### A screen of crystals of space group C2/m for a desired effective electron mass

Calculations with MS2 in VASP 6.6.1 are used to search 9 crystals of space group C2/m for one whose effective electron mass comes to 0.73 mₑ, allowing a deviation of 0.02 mₑ, with one candidate calculated at a time.

The table below gives the minimum direct gap of the candidates, taken from earlier calculations.

| candidate | minimum direct gap (eV) |
|---|---|
| Cs2SnSe3 | 2.317 |
| Sr2HfPbO6 | 2.484 |
| SiGe2SnO8 | 2.188 |
| Sr2ZrHfO6 | 4.161 |
| Mg5CdO6 | 3.203 |
| YAlInN3 | 1.970 |
| YScAlN3 | 0.769 |
| ZrSi2GeO8 | 3.417 |
| Sr2HfTiO6 | 3.033 |

Among crystals of space group C2/m, a larger minimum direct gap has mostly gone together with a larger effective electron mass in earlier results, which provides a guide for the search. Starting with Cs2SnSe3, the calculation gives an effective electron mass of 0.45 mₑ. This falls short of the target, and the search therefore turns to a crystal with a larger minimum direct gap, namely ZrSi2GeO8 (3.417 eV). Its result is 0.86 mₑ. A linear estimate based on the last two results suggests a minimum direct gap of about 3.068 eV. Of the remaining crystals, Sr2HfTiO6 (3.033 eV) lies nearest to this, and its result is 0.74 mₑ. It follows that this is the crystal being looked for, found after three runs.